### Finding the pressure that gives GeSiC2 (P-6m2) a set mean nearest-neighbour distance

We want to find the pressure at which the mean nearest-neighbour distance of GeSiC2 (P-6m2) reaches 1.8252 Å, within 0.0008 Å. We answer this with calculations using rev-vdW-DF2 in Quantum ESPRESSO. The runs are limited to 0, 2, 4, 6 and 8 GPa.

The first result, at 0 GPa, is 1.8300 Å. The result was too high, so the setting had to change. From physics, pressure usually brings the atoms closer together. This points to 2 GPa, which gave 1.8252 Å. That is close enough to the target of 1.8252 Å. The search stops here.